**The strain along [11-20] under uniaxial stress required for a set volume per atom in MgB2 (P6/mmm)**

Problem: find the strain along [11-20] under uniaxial stress for which the volume per atom of MgB2 (P6/mmm) equals 9.828 Å³ within a tolerance of 0.005 Å³. Calculations use RPBE in SIESTA 5.4.2. Consider only -1.5, -1, -0.5 and 0 %, since runs at any other setting are not possible here.

At 0 %, the calculation yields 9.898 Å³. With the value too high, the next setting is chosen on the side indicated by the fact that stretching a crystal usually gives it more volume. This is -0.5 %, and the result is 9.862 Å³. From the last two runs, a linear estimate gives -0.97 %. The run at the nearest setting, -1 %, yields 9.827 Å³. This meets the target of 9.828 Å³ within the tolerance. The search ends after three runs.